We want to find which of 8 crystals of space group P-4m2 has a band gap of 3.53 eV, within 0.10 eV. We calculate the band gap for one candidate at a time with HSE06 in VASP. Before these calculations, we relax the crystal structures with r2SCAN. We already know the mean atomic mass of all candidates, as the following table shows.

```json
[
  {"candidate": "ScAl2Ga3N6", "mean atomic mass (u)": 33},
  {"candidate": "ZnPbP2", "mean atomic mass (u)": 84},
  {"candidate": "ZnSnP2", "mean atomic mass (u)": 62},
  {"candidate": "ZrTi3O8", "mean atomic mass (u)": 30},
  {"candidate": "Sr3Zr3In2C2", "mean atomic mass (u)": 79},
  {"candidate": "ZnSiP2", "mean atomic mass (u)": 39},
  {"candidate": "Mg2TeSe", "mean atomic mass (u)": 64},
  {"candidate": "ZnGeP2", "mean atomic mass (u)": 50}
]
```

Among crystals of space group P-4m2, a higher mean atomic mass mostly goes with a smaller band gap, according to earlier results. This guides which candidate I pick next. We begin the search with ZnSiP2. Its band gap comes out as 1.49 eV. To raise the result, we look for a crystal with a lower mean atomic mass. ZrTi3O8, at 30 u, gives 3.50 eV. This matches 3.53 eV within the tolerance, so the search ends here after two runs.